Which of 8 crystals of space group R32 has a band gap of 3.3 eV, within 0.1 eV? Calculations in VASP with HSE06 answer this, one candidate after another. The structures used here were not relaxed with the same method. Their relaxation had been done with PBE. The mean atomic mass of all candidates is already available. It is listed below.

| candidate | mean atomic mass (u) |
|---|---|
| Be2TlBO3F2 | 35.5 |
| YScAl2O6 | 28.4 |
| Ca2SiCO6 | 21.6 |
| GaInO3 | 46.5 |
| LaScAl2O6 | 33.4 |
| YGa3B4O12 | 26.7 |
| LaSc2BiO6 | 53.4 |
| BaSc2TiO6 | 37.1 |

Earlier results for crystals of space group R32 help here. In them, mean atomic mass and band gap mostly move in opposite directions. The choice of candidate follows from this.

We start with LaSc2BiO6. The calculation gives 2.9 eV.

This result is too low. A crystal with a lower mean atomic mass is tried next. That is GaInO3, with a mean atomic mass of 46.5 u. It gives 3.0 eV.

A linear estimate suggests a mean atomic mass of about 25.8 u. No remaining candidate is closer to this than YGa3B4O12, at 26.7 u. The calculation gives 6.3 eV.

This result is too high. A crystal with a higher mean atomic mass is tried next. That is BaSc2TiO6, with a mean atomic mass of 37.1 u. It gives 3.3 eV.

The result lies within the tolerance. So this is the crystal sought.